### Ba2Sc4ZrHfO12 (Pm): finding the pressure for a given lattice parameter c

The task is to find the pressure at which Ba2Sc4ZrHfO12 (Pm) has a lattice parameter c of 5.5945 Å, within 0.0080 Å. The runs use PBEsol in Quantum ESPRESSO. The set of possible settings is fixed. It consists of 0, 4, 8 and 16 GPa.

The first run is at 0 GPa. It gives 5.6502 Å. Because pressure usually shortens the lattice parameters and the current value is too high, the next setting to try is 4 GPa. This yields 5.6086 Å.

Not far enough yet. Continuing in the same direction, the run at 16 GPa gives 5.5013 Å. Between 4 GPa and 16 GPa the value crosses the target. The run at 8 GPa gives 5.5702 Å. No setting reaches 5.5945 Å within the tolerance. The two neighbouring settings 4 GPa and 8 GPa give results on either side of it. Of these, 4 GPa is closer, with 5.6086 Å. Drawing a straight line between the results gives roughly 5.5 GPa.